Search among 10 crystals that contain sodium for a heat capacity at 300 K of 25.2 J/(K·mol of atoms) (tolerance 0.2 J/(K·mol of atoms)). Each candidate run separately, PBEsol in VASP 6.6.1. From earlier calculations, mean nearest-neighbour distance is already available for each candidate:

| candidate | mean nearest-neighbour distance (Å) |
|---|---|
| NaNbS2 (P6_3/mmc) | 2.5591 |
| Na3LuY2S6 (C2/m) | 2.7338 |
| K7NaSe4 (P-43m) | 3.2313 |
| NaMgSb (P4/nmm) | 2.9796 |
| NaInS2 (R-3m) | 2.6943 |
| Na2LiCo3O6 (C2/m) | 1.9923 |
| NaSnN (P6_3mc) | 2.2954 |
| Na8Se3S (Pm-3m) | 2.8693 |
| NaAu2 (cubic Laves) | 2.9154 |
| NaLi2Co3O6 (C2/m) | 1.9553 |

Earlier results for crystals that contain sodium show that a larger mean nearest-neighbour distance mostly goes with a higher heat capacity at 300 K. This guides the choice of candidates here.

The first candidate, NaSnN, gives 21.9 J/(K·mol of atoms). Below target, so larger mean nearest-neighbour distance next: Na8Se3S, mean nearest-neighbour distance 2.8693 Å, gives 24.5 J/(K·mol of atoms). Estimate by straight line: mean nearest-neighbour distance ≈ 3.0238 Å. Next NaMgSb (2.9796 Å): 24.5 J/(K·mol of atoms). This is too low, so the next candidate has a larger mean nearest-neighbour distance: K7NaSe4, with 3.2313 Å. It gives 25.2 J/(K·mol of atoms). This crystal fits. No further candidates checked.